Goal: find, among 11 crystals that contain oxygen, a crystal whose minimum direct gap is 5.878 eV within 0.100 eV. Calculations use HSE06 in Quantum ESPRESSO, one candidate at a time. For the structures, a prior PBE relaxation was used. Already available for every candidate is the mean atomic mass, listed here.

```
candidate         structure  mean atomic mass (u)
Ba2ZrTiO6            P4/mmm                 50.97
CsLuS2O8               C2/m                 41.67
YAlO3                   R32                 32.78
KNbO3                   R3m                 36.00
HfTiO4                 Cmmm                 48.39
HfSi2O6                C222                 36.74
Y2O3                  P-3m1                 45.16
BaZrO3     cubic perovskite                 55.31
BaTiO3                  R3m                 46.64
KTaSO2               P4/mmm                 56.82
BaTiO3                 P4mm                 46.64
```

Within crystals that contain oxygen, earlier results mostly pair a higher mean atomic mass with a smaller minimum direct gap. The selection follows this. First candidate: Ba2ZrTiO6, with a minimum direct gap of 3.745 eV. With the value too low, CsLuS2O8 comes next for its lower mean atomic mass of 41.67 u, and it gives 7.351 eV. The two most recent results, joined by a straight line, point to a mean atomic mass of roughly 45.47 u. Y2O3, with 45.16 u, is the nearest remaining candidate, and its calculation gave 5.836 eV. That matches the target within tolerance, and the search ends with this crystal.